The target is a maximum zone-centre phonon frequency without LO shift of 1070.74 cm⁻¹ for BaGaGeH (P3m1), with a tolerance of 3.00 cm⁻¹. We vary the biaxial strain in the (11-20) plane and calculate each setting with PET-OMat-S in UPET. We can run the calculation at 0, +1.5, +3 and +4.5 %, and at no other setting.

A first run at +3 % yields 1086.82 cm⁻¹. Since the result is too high and the direction is not yet known, a second run follows at 0 %, giving 1136.53 cm⁻¹. Following a straight line through the last two runs leads to roughly +4.0 %. The closest available setting, +4.5 %, yields 1068.76 cm⁻¹. Since this is within the tolerance, we stop here.